This search addresses the biaxial strain in the (001) plane at which Ge2PNO (Cc) attains a band gap of 2.18 eV (tolerance 0.01 eV), using GPAW 26.7.0 at the PBEsol level. Calculations were restricted to 0, +1.2, +2.4 and +3.6 %.

An initial run at +2.4 % yields 2.10 eV. A value below the target is obtained, so a second point is required to establish the trend. At +3.6 %, 2.00 eV results. The target is estimated at roughly +1.4 % by a straight line through the last two points. The calculation is performed at the nearest available setting, +1.2 %, giving 2.18 eV. The tolerance is therefore satisfied, and the search was completed after three runs.